**Finding the thickness of a film with (110) faces that gives Na2Se (antifluorite) a chosen ionisation energy**

The aim is to find the thickness of a film with (110) faces that brings the ionisation energy of Na2Se (antifluorite) to 4.360 eV, to within 0.001 eV. Calculations use PBE in SIESTA 5.4.2. We can run at 4.8, 9.7, 14.5 and 19.4 Å only.

At 4.8 Å, the first result is 4.133 eV. Since the opening run used a limiting setting and its value was too low, only one side is left to try. Running 14.5 Å next gives 4.360 eV. That is close enough to the target of 4.360 eV, and the search stops here.